Which biaxial strain in the (010) plane brings the band gap of GaH3NF3 (Aem2) to 6.22 eV, within 0.01 eV? Calculations with r2SCAN in VASP can answer this. It should be said that the calculations are restricted to 0, +0.75, +1.5 and +2.25 %.

At +2.25 %, the calculation gives 6.18 eV. With the first run at the end of the available range giving a value that is too low, all remaining settings lie on one side of it. Of these, +1.5 % is tried next and gives 6.21 eV. This meets the target within the tolerance. The search is complete after two runs.